The question is this. At which biaxial strain in the (111) plane does the mean nearest-neighbour distance of GaSb (zinc blende) reach 2.6792 Å, within 0.0050 Å? Calculations with PBE in GPAW will answer it. The choice of setting is limited. A run can be made at -4.5, -3, -1.5 and 0 % only.

The first run, at -3 %, gives 2.6386 Å.
So far the result is too low. It is known that stretching a crystal usually moves its atoms apart. The search therefore moves to -1.5 %. The value there is 2.6633 Å.
On a linear estimate, the target lies at about -0.5 %. The nearest setting we can use is 0 %. There the value is 2.6891 Å.
The target of 2.6792 Å falls between the results of -1.5 % and 0 %, which are adjacent settings. Both miss the tolerance. We therefore report 0 % as the closest, with 2.6891 Å. A linear estimate gives about -0.6 % for the target.